The target is a density of 3.07 g/cm³ for Al (fcc), within 0.02 g/cm³. The setting to vary is the pressure. Each run uses revTPSS in VASP 6.6.1. The available settings are 0, 4, 8, 12 and 16 GPa, and no others.

The first run is at 0 GPa. It gives 2.79 g/cm³. So far the value is too low. Since pressure raises the density, we move to 8 GPa. The result is 3.01 g/cm³. From the last two runs, a straight line puts the target at about 10.2 GPa. The nearest setting is 12 GPa. There we get 3.11 g/cm³. The results for 8 GPa and 12 GPa bracket 3.07 g/cm³. Both miss the tolerance. We report 12 GPa as the closest, with 3.11 g/cm³. A straight line through the two results gives about 10.4 GPa for the target.

Here are all the runs, in the order in which they were made.

| pressure (GPa) | density (g/cm³) |
|---|---|
| 0 | 2.79 |
| 8 | 3.01 |
| 12 | 3.11 |